A worked search: basal-plane phonon-limited resistivity at 300 K across crystals that contain copper

The task is to find a crystal with a basal-plane phonon-limited resistivity at 300 K of 21.97 μΩ cm among 13 crystals that contain copper. A result within 0.90 μΩ cm counts. We run PBEsol in the unnamed code, one candidate at a time. Before we start, here is the Drude plasma energy of each candidate, taken from earlier calculations.

| candidate | Drude plasma energy (eV) |
|---|---|
| Zr2CuSb3 (P-4m2) | 3.508 |
| Al3CuIr (P3m1) | 5.105 |
| Ti2Cu (I4/mmm) | 3.617 |
| Al3NiCu2 (P-3m1) | 6.577 |
| SrCuAuGe2 (I-4m2) | 5.678 |
| CuAgIrRu (P4mm) | 5.040 |
| Cu2RuMo (P4/mmm) | 5.980 |
| Al3Cu (P4/mmm) | 9.371 |
| Cu2RhIr (P3m1) | 5.829 |
| Cu5Ag (P4/mmm) | 8.484 |
| NiCu (R-3m) | 5.432 |
| NiCu3 (I4/mmm) | 6.175 |
| Ti2GaCu (P4/mmm) | 4.142 |

Among crystals that contain copper, a higher Drude plasma energy mostly goes with a lower basal-plane phonon-limited resistivity at 300 K. This guides our choice. We begin with CuAgIrRu. Its calculated basal-plane phonon-limited resistivity at 300 K is 6.77 μΩ cm. To bring the value up, the next candidate has a lower Drude plasma energy: Zr2CuSb3 (3.508 eV). The result is 32.49 μΩ cm. Draw a straight line through the last two results. It puts the target at a Drude plasma energy of about 4.135 eV. Of the candidates left, Ti2GaCu comes nearest, at 4.142 eV. It gives 22.45 μΩ cm. This crystal meets the target, 21.97 μΩ cm, and we stop after three runs.